Search among 12 crystals that contain gallium for one with an elastic constant C11 of 103.55 GPa, with a tolerance of 9.00 GPa. The elastic constant C11 of each candidate is calculated in turn, with SevenNet-0+D3(BJ) in SevenNet 0.13.0.

Earlier calculations already give the formation energy of every candidate, listed below.

```
candidate    structure  formation energy (eV/atom)
Al3Ga5Se6S2       P3m1                      -0.652
MgZnGa4O8        F-43m                      -2.061
ScAl2GaN4        P-42m                      -1.303
Ga4Te2SeS         P3m1                      -0.440
Al2GaInSe6          R3                      -0.600
Y2AlGaO6            R3                      -3.107
Sc2GaInO6        P-6m2                      -2.652
GaIn4P5            R3m                      -0.195
Ga2CdO4         spinel                      -1.733
GaInO3             R-3                      -1.788
Y2GaInO6         P-6m2                      -2.739
YAl2GaN4         P-42m                      -1.136
```

For crystals that contain gallium, past results show a higher formation energy usually together with a lower elastic constant C11. Candidates are picked accordingly.

Starting with ScAl2GaN4, the result is 234.13 GPa.

Too high. Next is GaIn4P5, which has a higher formation energy (-0.195 eV/atom), giving 101.05 GPa.

Close enough to 103.55 GPa. This crystal is the one, found after two runs.